Target: a minimum direct gap of 1.889 eV (within 0.020 eV) for BaS (rock salt). The pressure is varied and each setting is calculated with PBEsol in PySCF 2.15.1. The entries for this crystal cover 0, 2, 4 and 6 GPa and no other settings.

A first calculation at 0 GPa yields 2.228 eV. Because the first run, at the end of the range, gave too high a value, all remaining candidates lie on one side. The next is 4 GPa, with a result of 1.989 eV. A linear estimate through the last two points gives about 5.7 GPa, so the next run is at 6 GPa. It yields 1.877 eV. The result lies within the tolerance, and the search stops here.

In the following table, the runs are listed in the order in which they were carried out.

| pressure (GPa) | minimum direct gap (eV) |
|---|---|
| 0 | 2.228 |
| 4 | 1.989 |
| 6 | 1.877 |